Which of 10 crystals of space group Imma that contain oxygen has a maximum atomic spin moment of 2.26 μB, within 0.07 μB? We calculate the maximum atomic spin moment with PBEsol in the unnamed plane-wave code, one candidate at a time.

We start from the volume per atom of each candidate, which earlier calculations have already provided:

| candidate | volume per atom (Å³) |
|---|---|
| SrRuO3 | 11.905 |
| LiMn2O4 | 9.529 |
| BaHfCr2O7 | 11.702 |
| NiCuO4 | 10.611 |
| BaHfV2O7 | 11.945 |
| MgCoGeO4 | 10.274 |
| LiCo2O4 | 8.947 |
| RuPbO3 | 12.072 |
| CaRuO3 | 11.223 |
| VO2 | 15.520 |

We can narrow the search with a trend seen in earlier results for crystals of space group Imma that contain oxygen: those with a larger volume per atom mostly have a smaller maximum atomic spin moment.

We begin with RuPbO3. Its maximum atomic spin moment comes out as 0.53 μB. Since the result is below the target, we look for a smaller volume per atom. LiCo2O4, at 8.947 Å³, gives 2.30 μB. Since this is close enough to 2.26 μB, we have found the crystal and stop here after two runs.